We ask at which share of Ti replaced by Hf the lattice parameter a of Ba2SrTi3O9 (Cmmm) reaches 5.736 Å, within 0.010 Å, and answer with PBE calculations in VASP 6.6.1. Runs are available at 0, 33.3, 66.7 and 100 % and at no other setting.

The first run, at 100 %, gives 5.907 Å.

With the first run at an end setting already too high, the search continues in the one direction left open. It tries 33.3 % and obtains 5.734 Å.

This falls inside the tolerance, and no further run is needed.